**Uniaxial stress of ScTaO4 (Cmmm) as a function of strain along [010] under uniaxial stress**

This entry determines the strain along [010] under uniaxial stress at which ScTaO4 (Cmmm) attains a uniaxial stress of 2.580 GPa, within a tolerance of 0.600 GPa. The calculations use PBEsol and were run in VASP. It should be understood that results can be obtained solely at -2, -1, +1 and +2 %.

The search begins at +2 %, where the value obtained is 5.143 GPa.
The next run uses +1 % and gives 2.711 GPa. This setting was chosen because the value so far was too high, and more stretching needs more tensile stress.
The result is thus close enough to the target, and the search is complete after two runs.